# Finding the biaxial strain in the (100) plane that sets the band gap of Sb2Se3 (Pnma)

For Sb2Se3 (Pnma), the biaxial strain in the (100) plane is changed until the band gap is 0.90 eV, within 0.02 eV. All runs are done with SOGGA11 in VASP. The crystal structures were relaxed beforehand with another method, HSE06+D3. Only the values -3, -2, -1 and 0 % can be sampled in the calculations.

The search begins at -1 %, which gives 0.97 eV. This is too high. One run does not show which way to go, so a second run is made at -3 %. It gives 0.87 eV.

The last two runs, joined by a straight line, point to about -2.4 %. At -2 %, the nearest available setting, the result is 0.95 eV. None of the available settings fits. The target of 0.90 eV lies between the results of the neighbouring settings -3 % and -2 %. Neither is close enough. The best is -3 %, which gives 0.87 eV. By a straight line, the target would be reached at about -2.6 %.